At what strain along [010] under uniaxial stress does WMo2Se2S4 (Cm) get a minimum direct gap of 1.392 eV, within 0.010 eV? Calculations with LDA in SIESTA 5.4.2 answer that. Structures came from an earlier relaxation with PBE+D3(BJ). Runs were only possible at -1.5, -0.75, 0, +0.75 and +1.5 %, so the answer is limited to those points.

I began at 0 % and got 1.324 eV. The result falls short, but one point can't tell which way to move. At -0.75 %, the second run gives 1.398 eV. That is within tolerance of the target, so the search stops here. To hit 1.392 eV exactly, interpolation between runs suggests about -0.689 %.